# Setting the volume per atom of Hf3TiC3N (R3m) by varying the biaxial strain in the (0001) plane

The aim is a volume per atom of 11.617 Å³ for Hf3TiC3N (R3m), within 0.030 Å³. The biaxial strain in the (0001) plane required is searched for with PBE in VASP. No settings other than -1, 0, +1 and +2 % were considered in the runs.

Starting at 0 %, a value of 11.797 Å³ is obtained. It is known that stretching a crystal usually gives it more volume. As the current value is too high, −1 % is run next and gives 11.620 Å³. This result lies within the tolerance, so no further runs are made.